**Setting the band gap of LaYH6O6 (P-6) by adjusting the biaxial strain in the (0001) plane**

The aim is to find the biaxial strain in the (0001) plane giving LaYH6O6 (P-6) a band gap of 4.309 eV, accurate to 0.007 eV. Each run is an r2SCAN calculation in GPAW. The set of possible runs is fixed: -2.4, -1.2, 0, +1.2 and +2.4 %.

A first calculation at 0 % yields 4.364 eV. This is above the target. With only one point, the direction is not yet clear, so we try +1.2 % next, which gives 4.333 eV.

The linear estimate based on the last two results is about +2.1 %, so the next run is at +2.4 %, the nearest available setting. It gives 4.311 eV. This meets the target of 4.309 eV within the tolerance, so no further runs are needed.